This search uses LDA in Quantum ESPRESSO to calculate the band gap of 9 crystals that contain magnesium, one at a time, until one comes to 2.40 eV within 0.20 eV. Before these calculations, the crystal structures were relaxed with r2SCAN. Each candidate's mean atomic mass is already available. Here they are.

```
candidate      structure  mean atomic mass (u)
MgAg2GeSe4           I-4                    79
Mg2Ag4GeSnSe8         C2                    81
Mg4SiGeO8           P3m1                    23
MgTaN2            P4/mmm                    58
MgSnAsP              R3m                    62
CaMg2As2           P-3m1                    48
MgAl2O4           spinel                    20
CaMg2Bi2           P-3m1                   101
Mg2TeS             I-42d                    52
```

Among crystals that contain magnesium, a higher mean atomic mass has mostly gone with a smaller band gap in earlier results. That is used here to pick candidates.

The search opens with CaMg2Bi2, and the result is 0.42 eV. Too low, so the next pick has a lower mean atomic mass. That is MgAg2GeSe4, at 79 u, and it comes out at 0.36 eV. Here the rule of thumb fails: MgAg2GeSe4 lands further from the target. Mean atomic mass is clearly only part of the picture. The search continues. Since the value falls short, we turn to Mg2TeS, with a lower mean atomic mass of 52 u. The result is 2.26 eV. This crystal fits the target, and the search ends here.